### V3As (Pm-3n): the biaxial strain in the (110) plane required for a given density

It was to be found at which biaxial strain in the (110) plane the density of V3As (Pm-3n) comes to 7.37 g/cm³, within 0.01 g/cm³. For this, calculations were run with PBEsol in the unnamed plane-wave code. Runs can only be carried out at the following settings: 0, +0.5, +1 and +1.5 %.

First, a run at 0 % was made, giving 7.42 g/cm³.

Because the result so far was too high and stretching a crystal usually lowers its density, +0.5 % was chosen next. It gave 7.37 g/cm³. With this result the target of 7.37 g/cm³ is reached within the tolerance, and the search was ended after two runs.